Which of 11 crystals of space group I4/mmm has a maximum zone-centre phonon frequency without LO shift of 352.3 cm⁻¹, within 20.0 cm⁻¹? The maximum zone-centre phonon frequency without LO shift is calculated for one candidate at a time with MACE-MPA-0 in MACE.

Earlier calculations give the mean nearest-neighbour distance of each candidate:

```
candidate      mean nearest-neighbour distance (Å)
TaNb6                                       2.8719
Co2Ir                                       2.5324
La4InTe3                                    3.2498
YCu2PS2                                     2.4852
TaNbAl2Pb4O12                               2.1152
InCd2AsO2                                   2.3459
Sc2CuO4                                     2.0211
HfAu2                                       2.8842
Al4Sn                                       2.8728
Sr3SeO2                                     2.5802
AsP4                                        2.3350
```

Among crystals of space group I4/mmm, a larger mean nearest-neighbour distance mostly goes with a lower maximum zone-centre phonon frequency without LO shift, according to earlier results. The search uses this.

For Al4Sn, the first candidate, the maximum zone-centre phonon frequency without LO shift comes out as 249.4 cm⁻¹. The result falls short of the target. Next is a crystal with a smaller mean nearest-neighbour distance, TaNb6 (2.8719 Å), which gives 208.0 cm⁻¹. The result for TaNb6 moved away from the target, against the rule of thumb. Mean nearest-neighbour distance alone does not decide the outcome. The search continues. Since the value is below the target, a candidate with a smaller mean nearest-neighbour distance follows: Sr3SeO2, at 2.5802 Å. Result: 341.1 cm⁻¹. This is the crystal sought, and the search ends.